## Finding the biaxial strain in the (0001) plane that gives GaBPN (P-6m2) a chosen in-plane stress

For GaBPN (P-6m2), we look for the biaxial strain in the (0001) plane at which the in-plane stress comes to 4.94 GPa, within 0.60 GPa. Each run is a calculation with PBE+D3(BJ) in VASP 6.6.1. Calculations are available only at the following settings: -1, -0.5, +0.5 and +1 %.

We start at +0.5 % and obtain 2.67 GPa. The value so far is too low. Since more stretching needs more tensile stress, the next setting should lie on the side this indicates, so we try +1 %. It gives 5.20 GPa. With this, the target of 4.94 GPa is met within the tolerance, and the search is complete.